For AlAs (zinc blende), we look for the biaxial strain in the (111) plane that gives a minimum direct gap of 2.30 eV within 0.03 eV. The minimum direct gap is calculated with MS2, using GPAW. Only the following settings can be used in a run: -2, -1, 0, +1 and +2 %.

At 0 %, the first run gives 2.73 eV. Too high. A single run does not say which way to change the setting, so the next run is at -2 %. It gives 2.80 eV. The last step went the wrong way. The next run is on the other side, at +2 %. It gives 2.30 eV. This is within the tolerance, so the search ends.